Finding the biaxial strain in the (0001) plane that gives WS2 (P6_3/mmc) the wanted density

At which biaxial strain in the (0001) plane does the density of WS2 (P6_3/mmc) reach 7.523 g/cm³, within 0.040 g/cm³? We answer this with calculations using PBE+D3(BJ) in VASP 6.6.1. For this question, the runs are limited to -3, -1.5, 0, +1.5 and +3 %. Other settings cannot be computed here.

The first run, at 0 %, gives 7.882 g/cm³.
The current result is too high. We can use what we know, namely that stretching a crystal usually lowers its density, to pick +3 % as the next setting. It gives 7.499 g/cm³.
We have hit the target of 7.523 g/cm³ closely enough, so no more runs are needed. In total the search took two runs.
Interpolating between the runs, the value would be exactly 7.523 g/cm³ at about +2.81 %.